The pressure at which BPO4 (I-4) reaches a given band gap

Task: find the pressure at which BPO4 (I-4) has a band gap of 7.387 eV, within 0.010 eV. The runs use PBEsol in VASP. The choice of setting is limited to 0, 1.5, 3 and 4.5 GPa.

Start at 0 GPa. The result is 7.307 eV.

The first value was too low, and it came from an end setting. Only one direction is open. The next run uses 3 GPa and gives 7.455 eV.

Draw a straight line through the last two results. It meets the target near 1.6 GPa. So the next run is at 1.5 GPa, which gives 7.390 eV.

Result: 1.5 GPa gives 7.390 eV. This is close enough to 7.387 eV. In total, three runs were made.